## Searching crystals that contain germanium for a crystal with the wanted formation energy

I search 9 crystals that contain germanium for a formation energy of -0.512 eV/atom, within 0.070 eV/atom. Each candidate gets its own PBE+U calculation in VASP.

Here is the known mean atomic mass of every candidate.

\begin{tabular}{lrr}
\hline
candidate & structure & mean atomic mass (u) \\
\hline
MgNi2Ge2O8 & P-3c1 & 32 \\
Cs2Mn2Ge2O7 & P-31m & 49 \\
MgFe3Ge2O8 & C2/m & 33 \\
LiEu2Ge2 & P4/mbm & 91 \\
EuAl7Ge3 & R-3c & 51 \\
EuMn6Ge2Sn4 & P6/mmm & 85 \\
Gd2Pd3Ge2 & Pmma & 111 \\
MnGeO3 & R-3 & 35 \\
GdCo2Ge & Pnma & 87 \\
\hline
\end{tabular}

Among crystals that contain germanium, a higher mean atomic mass mostly goes with a higher formation energy, according to earlier results. That guides which candidate I try.

I start with Cs2Mn2Ge2O7, which gives -1.989 eV/atom.

Since the result lies below the target, I pick LiEu2Ge2, whose mean atomic mass is higher at 91 u. It gives -0.486 eV/atom.

This lies within the tolerance, so the search ends with this crystal after two runs.